# Tuning the estimated Vickers hardness of Sn3N4 (P6_3/m) by share of Sn replaced by Ge

Target: estimated Vickers hardness of Sn3N4 (P6_3/m) equal to 9.9 GPa ± 0.3 GPa, varying the share of Sn replaced by Ge. Method: PBEsol, run in the unnamed plane-wave code. Calculations are available only at the following settings: 0, 33.3, 66.7 and 83.3 %.

At 0 % the calculation yields 4.7 GPa. An extreme setting was used first and gave a value below the target. The search is thus confined to the settings on the opposite side, of which 66.7 % is taken next. It yields 8.2 GPa. Assuming a straight line through the last two results, the target lies near 99 %. The run is made at the closest available setting, 83.3 %, and gives 9.8 GPa. The result lies within the tolerance, so the search ends here.